For Rb4PCl (P-6m2), the mean nearest-neighbour distance depends on the pressure. Runs with PBEsol in VASP 6.6.1 find the pressure that gives 3.304 Å, within 0.005 Å. The choice of setting is limited to 0, 0.5, 1 and 2 GPa.

The search starts at 0 GPa. The result is 3.334 Å.

Result so far: too high. From physics, pressure usually brings the atoms closer together. The search therefore continues with 0.5 GPa, which gives 3.306 Å. This lies within the tolerance. The search is complete after two runs.